The question addressed here is which biaxial strain in the (0001) plane yields an in-plane stress of -2.6 GPa for In2AsP (R3m), within 0.2 GPa. It is answered by GFN1-xTB calculations in tblite. Runs are possible at -2.4, -1.2, +1.2 and +2.4 % only, and no other settings were considered.

The first calculation, at +1.2 %, gives 1.2 GPa.

It is known that more stretching needs more tensile stress. With the value so far too high, -2.4 % was therefore calculated next, giving -2.5 GPa.

Since the deviation from -2.6 GPa is within the tolerance, this setting was accepted and the search was terminated after two runs.